# Tuning the mean nearest-neighbour distance of MnFe3 (P4/mmm) by biaxial strain in the (110) plane

This memo records a search for the biaxial strain in the (110) plane at which MnFe3 (P4/mmm) reaches a mean nearest-neighbour distance of 2.4711 Å, give or take 0.0010 Å. All runs use RPBE in VASP. For this check, calculations are possible at -2, -1, 0, +1 and +2 % only, and I cannot add intermediate settings.

A first calculation at +2 % yields 2.4795 Å. It is known that stretching a crystal usually moves its atoms apart. The value I have is too high, so I stepped to +1 % on the appropriate side and obtained 2.4712 Å. This is close enough to the target of 2.4711 Å, and the search ends after two runs.